Here the task is to find which pressure gives VPt (Pmma) a volume per atom of 13.571 Å³, within 0.020 Å³, and r2SCAN calculations in VASP do the work. We're limited here, because the only settings available for a run are 0, 2.5, 5 and 10 GPa.

First we try 0 GPa. That gives 14.052 Å³. The value so far is too high, and since pressure lowers the volume per atom, the next setting to try is 2.5 GPa, which gives 13.920 Å³. Following a straight line through the last two results lands us near 9.1 GPa. Running at the closest setting, 10 GPa, we get 13.563 Å³. This lands close enough to 13.571 Å³, so we are done after three runs.